## Searching crystals that contain magnesium for a target Debye temperature

Goal: among 14 crystals that contain magnesium, one with a Debye temperature of 184 K, within 20 K. Candidates run one by one with PET-MAD-S 1.6 in UPET 0.3.1. The candidates, with mean atomic mass as already known:

\begin{tabular}{lrr}
\hline
candidate & structure & mean atomic mass (u) \\
\hline
Li6Mg5Al & P3m1 & 15.85 \\
MgZn2C3N6 & C2/m & 22.93 \\
NaMgF3 & Pnma & 20.86 \\
Mg3ZnSe4 & R-3m & 56.77 \\
MgZn3HgTe5 & R3m & 105.90 \\
MgZrN2 & P3m1 & 35.89 \\
Mg3CdSeS3 & Pmm2 & 45.06 \\
MgRu6As2P2 & Amm2 & 76.59 \\
Mg10TlCd & C2 & 46.65 \\
Mg2ZnCdSe4 & Cm & 67.79 \\
Mg2Si & antifluorite & 25.56 \\
Mg3GaC & Pm-3m & 30.93 \\
Mg2HgTe2S & P3m1 & 89.41 \\
Mg5HgTe3S3 & P3m1 & 66.76 \\
\hline
\end{tabular}

The choice is guided by earlier results for crystals that contain magnesium: where the mean atomic mass is higher, the Debye temperature is mostly lower.

Beginning with Mg3ZnSe4, the result is 342 K. The result is too high, so Mg2HgTe2S follows, its mean atomic mass higher at 89.41 u. Result 188 K. This crystal meets the target of 184 K within tolerance. Search ends.